At which thickness of a film with (110) faces does the electron affinity of CsRbSnBr6 (F-43m) come to 4.861 eV, within 0.030 eV? Calculations with PBE+D3(BJ) in SIESTA 5.4.2 give the answer. Before these calculations, all structures had been relaxed with PBE. Keep in mind that runs exist for 3.9, 7.9, 11.8 and 15.7 Å only.

The search begins with a run at 3.9 Å. The result is 4.262 eV. The first run was made at an extreme setting, and the result was below the target. Only one side of the range is left to try. With 11.8 Å the value is 4.869 eV. The result lies within the tolerance, and no further runs are needed.